We go through 10 crystals of space group Pmn2_1 one at a time, computing the minimum direct gap with PBEsol in Quantum ESPRESSO, until one lands within 0.080 eV of 2.090 eV. The volumes per atom of the candidates come from earlier calculations and are listed below.

```
candidate  volume per atom (Å³)
AlBP2                     15.52
GaAlN2                    10.93
FeSeS                     14.40
TiSiO4                     9.09
AgBiF4                    14.25
GaInS2                    21.31
ScGaN2                    12.61
CdPbS2                    23.59
GaAlP2                    20.25
GaAlAs2                   22.79
```

Within crystals of space group Pmn2_1, earlier results show that a larger volume per atom mostly means a smaller minimum direct gap. The search relies on this rule for these crystals only.

The calculation for ScGaN2, our first pick, gives 2.990 eV.

Above target, so a larger volume per atom is next: GaAlP2 (20.25 Å³) gives 1.428 eV.

The linear estimate from the last two results points to a volume per atom near 17.01 Å³. The closest remaining candidate is AlBP2, at 15.52 Å³. Result: 0.510 eV.

AlBP2 breaks the expected trend and moves the value away from the target. We note that the volume per atom is not everything and continue. Since the value is too low, we try AgBiF4, which has a smaller volume per atom (14.25 Å³). Result: 2.132 eV.

That settles it. This crystal is the one sought, found after four runs.